I looked for the pressure at which Al (P6_3/mmc) has a mean nearest-neighbour distance of 2.8179 Å, allowing 0.0030 Å either way, using PBEsol in GPAW 26.7.0. The calculations can only be carried out at 0, 1.5, 3 and 6 GPa, so the answer is limited to these settings.

The first run, at 0 GPa, gave 2.8328 Å.
It is known that pressure usually brings the atoms closer together. As the value was too high, the next run used 3 GPa, and the result was 2.8022 Å.
A linear estimate from the last two runs places the target at about 1.5 GPa. I ran the nearest available setting, 1.5 GPa, and obtained 2.8160 Å.
As this is within the tolerance, no further runs were needed. The search took three runs in total.